# Finding a target density among crystals of space group Cm

Our goal is a density of 5.63 g/cm³, within 0.20 g/cm³, and the candidates are 11 crystals of space group Cm. Each is calculated separately with PET-MAD-S 1.6 using UPET. For each candidate, the mean atomic mass is known in advance, as shown in the following table.

| candidate | mean atomic mass (u) |
|---|---|
| Al3In2BN6 | 33.8 |
| GeSn2Te2Se | 107.4 |
| W4MoC5 | 89.1 |
| Si4GeC5 | 24.5 |
| AlGa2BN4 | 29.2 |
| Y3AlGaN5 | 43.3 |
| KLaC2O6 | 29.8 |
| ZrGePb2N4 | 79.3 |
| Zr2HfNb2N5 | 61.7 |
| Ti3Cr3S | 47.4 |
| Al2GaSb3 | 81.5 |

Earlier results for crystals of space group Cm show that those with a higher mean atomic mass mostly have a higher density as well. This trend guides the choice of which candidate to try next. The search begins with ZrGePb2N4, which yields 7.99 g/cm³. That result is too high, so a crystal with a lower mean atomic mass comes next: Ti3Cr3S, whose mean atomic mass is 47.4 u. It gives 5.63 g/cm³. Because this result meets the target of 5.63 g/cm³ within the tolerance, this crystal is the one the search was after.